Goal: a minimum direct gap of 6.855 eV, within 0.200 eV, among 14 crystals of three elements. Candidates are calculated singly with G0W0@PBE in VASP. Before these calculations, all structures were relaxed with a different method, PBE.

The table below lists the mean atomic mass of every candidate, known beforehand.

```
candidate                  mean atomic mass (u)
KCdCl3 (cubic perovskite)                 51.57
HfTiO4 (I-4m2)                            48.39
ZrSiO4 (F-43m)                            30.55
CaMgS2 (R-3m)                             32.13
NaBF4 (Cmcm)                              18.30
Ga2AsP (P3m1)                             61.34
Ag3SI (R3)                                96.51
InAlSb2 (R3m)                             96.33
NbAlO4 (Cmmm)                             30.65
ScBiO3 (R3c)                              60.39
AlInAs2 (P3m1)                            72.91
Na3BrO (Pm-3m)                            32.97
YAlO3 (Cc)                                32.78
RbBrO3 (R3m)                              42.67
```

The choice of candidate rests on a trend from earlier results for crystals of three elements. Those with a higher mean atomic mass mostly show a smaller minimum direct gap. The calculation for KCdCl3, the first candidate, gives 4.498 eV. The result is too low. With a lower mean atomic mass of 32.97 u, Na3BrO is next and gives 3.262 eV. For Na3BrO, the result lies further from the target than before. This shows that the mean atomic mass does not determine everything. Since the result is too low, NaBF4 comes next. Its mean atomic mass of 18.30 u is lower. The calculation gives 12.760 eV. Linear estimate for the mean atomic mass: about 27.42 u. The nearest remaining candidate, ZrSiO4 at 30.55 u, gives 6.969 eV. The match is within the tolerance, so the search over crystals is complete.